Which of 12 films with (100) faces has an ionisation energy of 8.506 eV, within 0.100 eV, is determined by calculating the ionisation energy of one candidate at a time with PBE in CP2K.

Earlier calculations give the following values of mean nearest-neighbour distance for the candidates.

```
candidate	crystal structure	film	mean nearest-neighbour distance (Å)
CaTa2O6(100)	P4_2/mnm	9.8 Å	1.95
ScTaO4(100)	Cmmm	10.1 Å	1.94
HfTiO4(100)	I-4m2	7.8 Å	1.91
LaTaO4(100)	I-4m2	10.0 Å	2.01
Cd2HgTe2Se(100)	I-4m2	6.9 Å	2.75
GeO2(100)	rutile	4.4 Å	1.84
SrAgSeF(100)	P4/nmm	6.3 Å	2.54
SrBrF(100)	P4/nmm	8.3 Å	2.69
ScGaO3(100)	C2/m	12.7 Å	1.91
AlGaO3(100)	–	12 Å, Al at the surface	1.86
YTaO4(100)	I-4m2	4.0 Å	1.95
CaHfTeO2(100)	I4mm	3.8 Å	2.21
```

Earlier results for films with (100) faces show that those with a larger mean nearest-neighbour distance mostly have a lower ionisation energy. This guides the choice of candidates. The first candidate is SrBrF(100), with a calculated ionisation energy of 6.160 eV. This is below the target, so a crystal with a smaller mean nearest-neighbour distance is taken next: CaHfTeO2(100), with a mean nearest-neighbour distance of 2.21 Å. It gives 4.403 eV. Contrary to expectation from the mean nearest-neighbour distance, the result for CaHfTeO2(100) is further from the target. The search proceeds with the remaining candidates. With the value too low, the next choice is GeO2(100), whose mean nearest-neighbour distance of 1.84 Å is smaller. The calculation gives 8.529 eV. The result agrees with the target of 8.506 eV within the tolerance, and this crystal is therefore the one that was sought.